The task is to find, among 13 crystals of the Cu3Au type, one with a density of 12.22 g/cm³, to within 0.50 g/cm³. Each candidate is calculated separately with PET-MAD-S 1.6 in UPET 0.3.1. Before the search begins, the mean atomic mass is already available for every candidate, as shown below.

| candidate | mean atomic mass (u) |
|---|---|
| Au3Pd | 174 |
| Cu3Pd | 74 |
| YTl3 | 176 |
| AlPt3 | 153 |
| NaIn3 | 92 |
| InAu3 | 176 |
| YPb3 | 178 |
| Ag3Pd | 108 |
| Mg3Bi | 70 |
| NbIr3 | 167 |
| ScIn3 | 97 |
| LuPt3 | 190 |
| YPt3 | 169 |

For crystals of the Cu3Au type, previous results suggest a simple guide: where the mean atomic mass is higher, the density is mostly higher as well. The candidates are picked with this in mind. The search starts with NaIn3, which gives 6.07 g/cm³. Because this is too low, we try AlPt3, which has a higher mean atomic mass (153 u), and obtain 17.17 g/cm³. Because this is too high, we try Ag3Pd, which has a lower mean atomic mass (108 u), and obtain 10.67 g/cm³. The search stops here without a result. Applied to the results so far, the rule used in this search narrows the mean atomic mass of the wanted crystal to the interval from 108 u to 153 u. No untried candidate lies in that interval. The closest computed value is 10.67 g/cm³, which is that of Ag3Pd.